The task is to find the pressure at which YAs (rock salt) has a density of 5.71 g/cm³, to within 0.01 g/cm³. Calculations with PBE, performed in Quantum ESPRESSO 7.5, provide the answer. Runs are available at 0, 1.5, 3 and 4.5 GPa and at no other settings.

The run at 0 GPa serves as a starting point and gives 5.50 g/cm³. Because the current value is too low and pressure raises the density, the setting is moved accordingly. The run at 3 GPa gives 5.71 g/cm³. This agrees with the target of 5.71 g/cm³ within the tolerance, which concludes the search after two runs.